**Selecting from crystals of space group C2 on the basis of transverse speed of sound**

The aim is to identify, from 8 crystals of space group C2, a crystal whose transverse speed of sound equals 1.11 km/s with a tolerance of 0.07 km/s. Candidates are calculated one after another with MACE-MPA-0 in MACE.

For each candidate, the mean nearest-neighbour distance is already available from earlier calculations and is reported below.

```
candidate     mean nearest-neighbour distance (Å)
ZnAu2SiSe2S2                                 2.31
NaAl2Ag3B2S8                                 2.15
ZnAg2SiSe2S2                                 2.33
ZnCu2SiSe2S2                                 2.27
HfWO5                                        1.92
AuPtSn6Bi2                                   2.86
Ti7CrCN3                                     2.04
Ta3NbGa4O16                                  1.95
```

Earlier results for crystals of space group C2 indicate that those with a larger mean nearest-neighbour distance mostly have a lower transverse speed of sound, and this trend guides the choice of candidates. The first candidate, Ta3NbGa4O16, gives a transverse speed of sound of 3.23 km/s. The result is above the target, so ZnAg2SiSe2S2, with a larger mean nearest-neighbour distance of 2.33 Å, is calculated next and gives 1.84 km/s. As this exceeds the target, a crystal with a larger mean nearest-neighbour distance is chosen next: AuPtSn6Bi2, with 2.86 Å, which gives 1.11 km/s. The result agrees with 1.11 km/s within the tolerance, so this crystal is the one sought.